# Which biaxial strain in the (001) plane brings PtRu (P4/mmm) to the wanted density

At which biaxial strain in the (001) plane does PtRu (P4/mmm) reach a density of 17.293 g/cm³, within 0.030 g/cm³? I worked this out with r2SCAN calculations in VASP. For the setting itself, the options are limited to -1.6, -0.8, 0, +0.8 and +1.6 %.

I started at 0 %, which gave 17.081 g/cm³. With the current value too low, and given that stretching a crystal usually lowers its density, the sensible next step was -1.6 %. It produced 17.342 g/cm³. With the target between the values at -1.6 % and 0 %, the next setting was -0.8 %, which gave 17.211 g/cm³. Neither of the adjacent settings -1.6 % and -0.8 % gets within the tolerance, although 17.293 g/cm³ lies between what they give. The best of them is -1.6 %, with 17.342 g/cm³. By linear interpolation the target would be reached at about -1.30 %, which is not one of the available settings.